Which of 12 crystals of space group P3m1 that contain phosphorus has a maximum zone-centre phonon frequency without LO shift of 465 cm⁻¹, within 20 cm⁻¹? To find out, the maximum zone-centre phonon frequency without LO shift was calculated for one candidate after another with r2SCAN in VASP 6.6.1.

The following table shows the bulk modulus of each candidate, which was obtained in earlier calculations.

```
candidate,bulk modulus (GPa)
GaB2PN2,212.88
GaBP2,110.69
Al3As2P,81.01
AlInSbP,60.98
Al2GaP3,89.87
In3P2N,79.48
Al2GaSbP2,73.44
Al3P2N,107.90
In2AsP,62.42
Ga3P2N,103.55
Al4SbAs2P,72.17
B2PN,225.79
```

Among crystals of space group P3m1 that contain phosphorus, previous results show that the maximum zone-centre phonon frequency without LO shift is mostly higher where the bulk modulus is higher, so the choice was guided by the bulk modulus.

The first candidate is Al3P2N, and its maximum zone-centre phonon frequency without LO shift comes out as 692 cm⁻¹. Since the result is too high, I moved to AlInSbP, whose bulk modulus is lower at 60.98 GPa, and this gives 409 cm⁻¹. A linear estimate based on the last two results suggests a bulk modulus of about 70.26 GPa. Of the remaining crystals, Al4SbAs2P (72.17 GPa) lies nearest to this, and its result is 437 cm⁻¹. The last two results give a linear estimate of about 83.36 GPa for the bulk modulus. Among those left, Al3As2P comes nearest at 81.01 GPa, and its result is 435 cm⁻¹. The result for Al3As2P moved away from the target, against the rule of thumb, so the bulk modulus is clearly not all that matters. The search continues below. Since the result is too low, I moved to Al2GaP3, whose bulk modulus is higher at 89.87 GPa, and this gives 452 cm⁻¹. This lies close enough to the target of 465 cm⁻¹, so the search ended with this crystal after five runs.